**Search over number of layers for a target minimum direct gap of BN (R3m)**

Calculations with GPAW 26.7.0 at the r2SCAN level are used to find the number of layers at which BN (R3m) has a minimum direct gap of 4.907 eV ± 0.020 eV. All structures had been relaxed beforehand using rev-vdW-DF2. Runs exist for 1, 2, 3 and 4 layers only. Other settings are not covered.

Starting value: 5.360 eV at 1 layer. The search started at an end of the setting range. That run gave a value above the target, so the remaining candidates all lie on one side of it. 3 layers is next and gives 5.045 eV.

Continuing in the same direction, the run at 4 layers gives 4.911 eV. That lies within the tolerance, so no further runs are made.